## Finding a shear modulus match among crystals that contain magnesium

Search across 12 crystals that contain magnesium. Target shear modulus: 23.83 GPa ± 2.00 GPa. Each candidate is run with MACE-MPA-0 in MACE.

Volume per atom of the candidates, from earlier calculations:

```
candidate          volume per atom (Å³)
Mg3ZnCd2O6 (Pm)                  13.728
Mg2Zn2CdCuO6 (Cm)                12.937
MgHfAl2O6 (P-3m1)                10.661
MgTiCu2O4 (C2/m)                 11.668
Mg8ZnCdO10 (C2/m)                10.133
MgTiPd2 (P4/mmm)                 16.283
Mg2WMoH4O10 (P1)                 12.545
MgGeSe3 (R-3)                    23.311
MgCdS2 (I-42d)                   24.609
MgHg3S2O2 (P3m1)                 20.783
MgZnSnO4 (Imma)                  11.795
Mg6Te5Se (P31m)                  33.114
```

Among crystals that contain magnesium, earlier results link a larger volume per atom to a lower shear modulus in most cases. The search uses this to pick the next candidate.

Run 1, MgTiCu2O4: 52.66 GPa. This is too high, so a crystal with a larger volume per atom comes next: MgHg3S2O2, whose volume per atom is 20.783 Å³. It gives 13.78 GPa. Linear estimate: volume per atom near 18.427 Å³. MgTiPd2, at 16.283 Å³, is nearest among those left and gives 26.97 GPa. After three runs, the search stops here. The trend in the results and the search rule place the wanted volume per atom between 16.283 Å³ and 20.783 Å³, and no untried crystal has a value there. The nearest was MgTiPd2's, at 26.97 GPa.